### AlGaO3 (R3): biaxial strain in the (0001) plane required for a given band gap

Task: find the biaxial strain in the (0001) plane at which the band gap of AlGaO3 (R3) reaches 4.965 eV, within 0.030 eV. Calculations use LAK in VASP. The geometries were taken from a previous relaxation with PBEsol. The search is confined to 0, +1, +2 and +3 %, since runs are possible at these settings only.

The first run, at +1 %, gives 4.730 eV. This is too low, and the direction is not yet known. A second run at 0 % gives 4.951 eV. This is within tolerance of the target, and the search ends.